## A computational search of crystals of space group Cm for a specified minimum direct gap

The minimum direct gap is to be calculated, candidate by candidate, for 9 crystals of space group Cm until one matches 0.58 eV within 0.10 eV. All runs use LDA in VASP. The crystal structures were relaxed beforehand with PBEsol.

The following table gives the known mean atomic mass of every candidate.

\begin{tabular}{lr}
\hline
candidate & mean atomic mass (u) \\
\hline
AlGa2BiO6 & 47.1 \\
Si3Ge2 & 45.9 \\
ScAl3B2N6 & 19.3 \\
YAlGa2O6 & 35.1 \\
Si3GeSn & 55.1 \\
Ge3TeSeS & 76.1 \\
In5BP6 & 64.2 \\
YAl3B2N6 & 23.0 \\
Al3GaO6 & 24.7 \\
\hline
\end{tabular}

Guided by earlier results for crystals of space group Cm, in which the minimum direct gap is mostly smaller where the mean atomic mass is higher, the search proceeds accordingly.

1. We start with Si3Ge2, which gives 0.76 eV.
2. This is too high, so a crystal with a higher mean atomic mass follows: Si3GeSn, with 55.1 u. It gives 0.52 eV.

This crystal meets the target of 0.58 eV within the tolerance, so the search stops here.